This search varies the strain along [001] under uniaxial stress for YPt (Pnma) until its mean nearest-neighbour distance comes within 0.004 Å of 2.810 Å. Each run uses PBEsol in VASP. Runs are possible only at -2.4, -1.2, 0, +1.2 and +2.4 %.

We start at 0 % and get 2.855 Å.

Because stretching a crystal usually moves its atoms apart, a value that is too high calls for a step toward -2.4 %. That run yields 2.813 Å. This lies within the tolerance, so the search ends after two runs.